# Finding the pressure that gives Cu3Pt (Cu3Au type) its target volume per atom

The question for Cu3Pt (Cu3Au type) is at which pressure its volume per atom reaches 11.972 Å³, within 0.030 Å³. We answer it with PBEsol calculations in the unnamed code. For this study, runs are limited to 0, 3, 6, 9 and 12 GPa, with nothing in between.

First up is 0 GPa, giving 12.331 Å³.

So far the result is too high. We know that pressure lowers the volume per atom, so that points to 3 GPa as the next setting. It gives 12.154 Å³.

A straight line through the last two runs reaches the target at about 6.1 GPa. The nearest available setting is 6 GPa, which gives 11.988 Å³.

The search ends here, since this is within the tolerance. Total: three runs.